## Finding the strain along [0001] under uniaxial stress that gives ZrGe2N4 (R3m) a wanted minimum direct gap

The question here concerns ZrGe2N4 (R3m): what strain along [0001] under uniaxial stress brings its minimum direct gap to 0.835 eV, give or take 0.010 eV? Calculations with PBEsol, carried out in GPAW 26.7.0, provide the answer. A run is possible at each of -1.5, 0, +1.5 and +3 %, and these are the only settings we can use.

We begin at 0 %, where the calculation yields 0.952 eV. The result is too high, but a single run leaves the direction open. A second calculation at -1.5 % gives 1.063 eV. A linear estimate from the last two runs places the target at roughly +1.6 %, so the next run is at the nearest available setting, +1.5 %. It gives 0.838 eV. The result is close enough to the target value of 0.835 eV to fall within the tolerance, and the search is complete after three runs.

The following table brings together all of these runs and keeps them in the order in which they were made.

| strain (%) | minimum direct gap (eV) |
|---|---|
| 0 | 0.952 |
| -1.5 | 1.063 |
| 1.5 | 0.838 |